Calculations with PBEsol in VASP 6.6.1 are carried out at several values of the pressure until the maximum zone-centre phonon frequency without LO shift of CsLuC2O6 (C2/c) lies within 4 cm⁻¹ of 1520 cm⁻¹. The available runs are limited to the settings 0, 5, 10 and 20 GPa.

The first calculation, at 5 GPa, yields 1542 cm⁻¹. Since the result is too high and its trend with the setting is not yet known, a further run follows at 0 GPa, with 1518 cm⁻¹. That result lies within the tolerance, and the search is complete.